# Finding the biaxial strain in the (0001) plane that gives ZnCdO2 (P3m1) a chosen density

For ZnCdO2 (P3m1), we search for the biaxial strain in the (0001) plane that gives a density of 6.385 g/cm³ within 0.010 g/cm³. The calculations use PBEsol in VASP 6.6.1. Calculations are possible at -2, -1, 0, +1 and +2 % and at no intermediate or further settings.

We start at 0 % and obtain 6.247 g/cm³. The current result is too low. It is known that stretching a crystal usually lowers its density. The search accordingly steps to -1 %, where the value becomes 6.314 g/cm³. From a linear estimate through the last two runs, the target lies at about -2.1 %. The closest setting we can use is -2 %, which gives 6.384 g/cm³. The value falls within the tolerance, and the search concludes here.